Search for the strain along [001] under uniaxial stress that gives Nb3Au2 (I4/mmm) a target transverse strain

At which strain along [001] under uniaxial stress does Nb3Au2 (I4/mmm) have a transverse strain of 1.041 %? A deviation of up to 0.100 % is accepted. The search uses PBEsol calculations run in GPAW. No runs can be made at settings other than -3, -1.5, +1.5 and +3 %.

The search starts at +3 %. The result is -1.022 %. Status: the value is too low. Known relation: a crystal that is stretched in one direction usually shrinks across it. Next setting: -1.5 %. Result: 0.512 %.

The last two results define a straight line. It meets the target near -3.1 %. The next run is at -3 %, the nearest available setting, and gives 1.041 %. This matches the target of 1.041 % closely enough. The search ends.